The question here is which of 12 crystals that contain gallium has an elastic constant C13 of 136.10 GPa to within 4.00 GPa. We calculate the elastic constant C13 candidate by candidate with SevenNet-0, using SevenNet 0.13.0.

The following table collects the formation energy for each candidate, as obtained in earlier calculations.

```
candidate	formation energy (eV/atom)
Mg2GaIn3O8 (R-3m)	-1.9486
LiGaSe2 (I-42d)	-0.9157
Ti4Ga2CN (P-3m1)	-1.0535
LaYGa2O6 (P4/mmm)	-2.5598
GaCuF4 (R-3m)	-1.8397
ScAl2GaSb4 (P4/mmm)	-0.2358
Zn3AlGaO6 (R3m)	-1.8447
AlGaInAs3 (P3m1)	-0.3435
Sc2GaInN4 (P4/mmm)	-0.9314
Al2Ga5Sb4As3 (R3m)	-0.2417
LaYGa2O6 (P-3m1)	-2.6820
Ga2Ni2Sn (P4/mbm)	-0.2342
```

Among crystals that contain gallium, a higher formation energy has mostly gone together with a lower elastic constant C13 in earlier results. This trend guides which candidate we try next.

For GaCuF4, the first candidate, we obtain 89.46 GPa.

The result falls short of the target, which points to a lower formation energy. We therefore take LaYGa2O6 (P-3m1) (-2.6820 eV/atom) and obtain 135.89 GPa.

This is within the tolerance of the target value, so this crystal is the one we were looking for, found after two runs.